Which thickness of a film with (001) faces yields the wanted minimum direct gap in NaF (rock salt)

At what thickness of a film with (001) faces does the minimum direct gap of NaF (rock salt) reach 5.588 eV, within 0.009 eV? Calculations with PW91 in VASP answer this. Only 4.7, 7, 9.4 and 11.7 Å are open to calculation.

We start at 9.4 Å and get 5.645 eV.

The value is too high, and one point gives no direction. A second run at 7 Å gives 5.590 eV.

The target is 5.588 eV, and this result lies within the tolerance. We stop here.